### Finding a crystal with a chosen maximum zone-centre phonon frequency without LO shift among crystals of space group Pm that contain phosphorus

Among 10 crystals of space group Pm that contain phosphorus, we look for a maximum zone-centre phonon frequency without LO shift of 392 cm⁻¹. Anything within 10 cm⁻¹ will do. The maximum zone-centre phonon frequency without LO shift comes from PET-OMat-S calculations in UPET 0.3.1, done for one candidate after another.

Below is the known mean atomic mass of each candidate.

| candidate | mean atomic mass (u) |
|---|---|
| Ta2VMoP4 | 79 |
| AlIn2PN2 | 53 |
| Zr4Sb5P3 | 89 |
| Ta2NbMoP4 | 84 |
| In3BAs2P2 | 71 |
| MnNiB2P2 | 33 |
| Ga2AsP | 61 |
| In4SbAsP2 | 90 |
| Al4In4P3N5 | 46 |
| B4PN3 | 15 |

Here a rule from crystals of space group Pm that contain phosphorus helps. As the mean atomic mass goes up, the maximum zone-centre phonon frequency without LO shift mostly goes down in these crystals. We choose accordingly.

First up: AlIn2PN2. We get a maximum zone-centre phonon frequency without LO shift of 602 cm⁻¹. Too high, so the next pick has a higher mean atomic mass. That is In3BAs2P2, at 71 u, and it comes out at 551 cm⁻¹. Since the value exceeds the target, the next candidate should have a higher mean atomic mass. This is Zr4Sb5P3, at 89 u, which yields 328 cm⁻¹. A linear estimate from the last two results points to a mean atomic mass near 84 u. The closest remaining candidate is Ta2NbMoP4, with 84 u. Its result is 394 cm⁻¹. That is our crystal. In total we made four runs.